The aim is the thickness of a film with (100) faces at which RuSe2 (Pnnm) has a mean nearest-neighbour distance of 2.425 Å, to within 0.003 Å. Calculations use PBE in GPAW. The choice is limited to 4.9, 7.4, 9.8 and 12.3 Å, since calculations are possible at these settings and at no others.

The first run, at 7.4 Å, gives 2.411 Å.

That lies below the target. To find the direction, a second run is made at 4.9 Å, and it gives 2.369 Å.

Wrong direction. Going to the other side, at 9.8 Å, the result is 2.412 Å.

The last step went the right way but not far enough, so 12.3 Å comes next. It gives 2.424 Å.

Since the result is within the tolerance, the search ends.